The lattice parameter b of ZrTi2Pb3O9 (Cmmm) is to be brought to 17.0419 Å, within 0.0100 Å, by choosing the pressure. MACE-MPA-0 calculations in MACE are used. The possible settings are 0, 1.5, 3 and 4.5 GPa. Values between them were not calculated.

The first run is made at 0 GPa. The result is 17.1962 Å. The last result was too high. In general, pressure usually shortens the lattice parameters. This led to 1.5 GPa as the next setting, with a result of 17.1311 Å. By a linear estimate, the target lies at about 3.6 GPa. The run is made at 3 GPa, the nearest possible setting. It yields 17.0711 Å. The direction was right, but the step was too short. A run at 4.5 GPa follows. The result is 17.0156 Å. Between the neighbouring settings 3 GPa and 4.5 GPa, the result crosses the target of 17.0419 Å. Both results remain outside the tolerance. Of the two, 4.5 GPa comes closest, with 17.0156 Å. By a straight line, the target would be reached at about 3.8 GPa.